# Choosing the biaxial strain in the (001) plane for a set density in MgSiAs2 (I-42d)

Wanted is the biaxial strain in the (001) plane at which the density of MgSiAs2 (I-42d) comes to 3.61 g/cm³, give or take 0.01 g/cm³. The answer comes from calculations with B3PW91 in VASP. Runs are possible only at -3, -1.5, 0, +1.5 and +3 %.

At 0 %, the first calculation gives 3.57 g/cm³.

So far the value is too low. It is known that stretching a crystal usually lowers its density. This points to -1.5 % as the next setting. The result is 3.61 g/cm³. This matches the target of 3.61 g/cm³ within the tolerance. The search stops here.